### Searching among crystals that contain magnesium for a chosen width of the top valence band

We go through 9 crystals that contain magnesium one at a time, computing the width of the top valence band with PBE in the unnamed code, until one lands within 0.08 eV of 2.60 eV.

Earlier calculations give the shortest interatomic distance for each candidate, listed in the table below.

| candidate | structure | shortest distance (Å) |
|---|---|---|
| MgTe | zinc blende | 2.82 |
| Mg2Si | Fm-3m | 2.76 |
| MgAl2O4 | spinel | 1.94 |
| KMgF3 | cubic perovskite | 2.03 |
| MgSe | rock salt | 2.75 |
| MgS | rock salt | 2.62 |
| MgO | rock salt | 2.13 |
| MgF2 | rutile | 2.02 |
| Mg2Ge | antifluorite | 2.78 |

Within crystals that contain magnesium, earlier results show that a larger shortest interatomic distance mostly means a larger width of the top valence band. The search relies on this rule for these crystals only.

1. We start with MgF2 and get 0.80 eV.
2. Too low. We pick Mg2Si with a larger shortest interatomic distance of 2.76 Å and obtain 2.63 eV.

The result meets the target of 2.60 eV, so this crystal is the answer.